We look for the pressure that brings the density of SrTiAl2O6 (R32) to 4.82 g/cm³, allowing a deviation of 0.01 g/cm³. Each run uses PBEsol in Quantum ESPRESSO. The available settings are 0, 2.5, 5 and 7.5 GPa, and no other values can be run.

We start at 7.5 GPa. The result is 4.95 g/cm³. The value so far is too high. Since pressure raises the density, the next setting to try is 5 GPa, which gives 4.89 g/cm³. A straight line through the last two runs reaches the target at about 2.1 GPa. The nearest available setting is 2.5 GPa, which gives 4.82 g/cm³. This meets the target of 4.82 g/cm³ within the tolerance, and the search ends.